We want the biaxial strain in the (100) plane at which Si2GeN4 (Pm) has a density of 3.84 g/cm³, to within 0.01 g/cm³, and we find it with PET-OMAD-S calculations in UPET 0.3.1. The possible settings are -1.2, 0, +1.2 and +2.4 %. Runs at other values are not an option.

We start at 0 % and get 3.95 g/cm³. With the current value too high, we can use a simple physical fact. Stretching a crystal usually lowers its density. Following this, the search moves to +1.2 % and obtains 3.90 g/cm³. A straight line through the last two runs reaches the target at about +2.6 %. The nearest available setting is +2.4 %, which gives 3.84 g/cm³. That is close enough, and the search ends.